## Identification of a crystal with the required isotopically pure lattice thermal conductivity at 300 K among crystals that contain gallium

The search covers 14 crystals that contain gallium, with a target isotopically pure lattice thermal conductivity at 300 K of 57 W/(m K) and a tolerance of 3 W/(m K). Calculations are made with r2SCAN in the unnamed code, one candidate at a time. Known values of the mean atomic mass for all candidates are as follows.

```
candidate,mean atomic mass (u)
Ga6Sb2AsP3 (P3m1),69
Ga3In2N5 (R3m),51
GaB2P3 (P3m1),31
Ga4SbAs3 (Amm2),78
Ga5SbAsP3 (R3m),64
Ga2InN3 (Imm2),49
Al2GaIn2N5 (R3m),42
GaB2Sb3 (P3m1),76
Ga3SbAsP (P3m1),73
Ga3AlN4 (R3m),37
AlGa2InP4 (Amm2),51
Ga2O3 (P6_3/mmc),37
Ga3In2Sb5 (I-4m2),105
Al4GaAs5 (I-4),55
```

Earlier results for crystals that contain gallium show that those with a higher mean atomic mass mostly have a lower isotopically pure lattice thermal conductivity at 300 K. This is used to guide the choice of candidates. An isotopically pure lattice thermal conductivity at 300 K of 21 W/(m K) is obtained for Ga6Sb2AsP3, the first candidate. The result is too low. Ga2InN3, whose mean atomic mass is lower at 49 u, follows and gives 89 W/(m K). The linear estimate based on the last two results is a mean atomic mass of 58 u. Al4GaAs5, with 55 u, is the closest candidate left, and 47 W/(m K) is obtained. Since the value is too low, Ga3In2N5 is calculated next for its lower mean atomic mass of 51 u. The result is 58 W/(m K). The search among the crystals ends here, since this one fulfils the condition.